The aim is to find the biaxial strain in the (10-10) plane at which the minimum direct gap of Si3Ge3N8 (R3) equals 3.344 eV to within 0.009 eV. I use PBE calculations carried out with VASP 6.6.1. Before these calculations, I relaxed the crystal structures with a different method, PBEsol. For this question I was limited to -2.4, -1.6, -0.8 and 0 %.

A first calculation at 0 % results in 3.162 eV. My first result, obtained at one limit of the settings, was below the target. With only one direction left to explore, I ran -0.8 % next and obtained 3.252 eV. Following a straight line through the last two runs, the target should lie near -1.62 %. The nearest available setting, -1.6 %, gives 3.312 eV. The last two runs, joined by a straight line, put the target at roughly -2.03 %. At -2.4 %, the nearest available setting, I find 3.342 eV. This matches the target of 3.344 eV within the tolerance, so I stopped the search after four runs.

All calculations described above appear in the following table, in the order they were made.

| strain (%) | minimum direct gap (eV) |
|---|---|
| 0 | 3.162 |
| -0.8 | 3.252 |
| -1.6 | 3.312 |
| -2.4 | 3.342 |